## BaCaTi2O6 (P4/mmm): finding the strain along [110] under uniaxial stress that gives a chosen density

Which strain along [110] under uniaxial stress brings the density of BaCaTi2O6 (P4/mmm) to 4.92 g/cm³, within 0.01 g/cm³? Calculations with PBE, carried out in VASP, settle this. Only the settings -1.6, -0.8, 0, +0.8 and +1.6 % can be computed.

At 0 %, the calculation yields 4.96 g/cm³. The value so far is too high. It is known that stretching a crystal usually lowers its density. The next setting is therefore +1.6 %, on the side this points to. It gives 4.92 g/cm³. This value is close enough to the target of 4.92 g/cm³. No further run is needed.